We sought, among 12 crystals of space group Pc, a crystal with a formation energy of -2.010 eV/atom, within 0.060 eV/atom. The formation energy was calculated for one candidate at a time with PBE+U in VASP. The mean atomic mass of each candidate is already known and is listed below.

<table>
<tr><th>candidate</th><th>mean atomic mass (u)</th></tr>
<tr><td>V2NiO3F3</td><td>30</td></tr>
<tr><td>CrRuO4</td><td>36</td></tr>
<tr><td>NiAg2GeO4</td><td>51</td></tr>
<tr><td>LiFeAgF4</td><td>35</td></tr>
<tr><td>LiFe2OF5</td><td>26</td></tr>
<tr><td>CoAu2SiO4</td><td>68</td></tr>
<tr><td>Tl2CoSiO4</td><td>70</td></tr>
<tr><td>CoAg2SnO4</td><td>57</td></tr>
<tr><td>Li3V2TlO6</td><td>35</td></tr>
<tr><td>NiAg2PtO4</td><td>67</td></tr>
<tr><td>K5V2TlO7</td><td>41</td></tr>
<tr><td>Co3RhO6</td><td>38</td></tr>
</table>

Earlier results for crystals of space group Pc show that those with a higher mean atomic mass mostly have a higher formation energy, and this trend was used to guide the choice of candidates.

The first calculation, for CoAu2SiO4, yields a formation energy of -1.470 eV/atom.

As the result exceeds the target, we turned to CoAg2SnO4, whose mean atomic mass is lower (57 u). The calculated value is -1.105 eV/atom.

That CoAg2SnO4 lies further from the target than expected shows that the mean atomic mass is not all that matters. As the result exceeds the target, we turned to LiFeAgF4, whose mean atomic mass is lower (35 u). The calculated value is -2.318 eV/atom.

Joining the last two points by a straight line suggests a mean atomic mass of roughly 41 u. We therefore calculated K5V2TlO7 (41 u), the closest of those left, obtaining -2.029 eV/atom.

This crystal meets the requirement, and no further candidates were examined.